Tuning the Grüneisen parameter of AlRu (CsCl type) by pressure

Goal: find the pressure at which the Grüneisen parameter of AlRu (CsCl type) equals 1.80 to within 0.01. Method: PBEsol calculations in Quantum ESPRESSO 7.5. For this question, the set of allowed settings is fixed: 0, 3, 6 and 12 GPa.

The first setting tried is 0 GPa, which gives 1.83. The result of the first run, made at the edge of the range of settings, was above the target. This leaves settings on one side only. Of these, 3 GPa is run next, with the result 1.80. This lies within the tolerance around the target, and the search is complete after two runs.